## Adjusting the biaxial strain in the (0001) plane to set the density of TiAs (NiAs type)

At which biaxial strain in the (0001) plane does the density of TiAs (NiAs type) reach 6.127 g/cm³, within 0.007 g/cm³? We answer this with LDA calculations in VASP 6.6.1. Runs are only possible at the following settings: -0.8, 0, +0.8 and +1.6 %.

At +1.6 %, the starting point, the result is 5.987 g/cm³. So far the value is too low. Since stretching a crystal usually lowers its density, the next run moves to the side that this points to, with +0.8 %, and gives 6.037 g/cm³. A linear estimate through the two most recent results points to about −0.64 %. At −0.8 %, the nearest setting available, we get 6.129 g/cm³. That is within the tolerance, so the search stops here.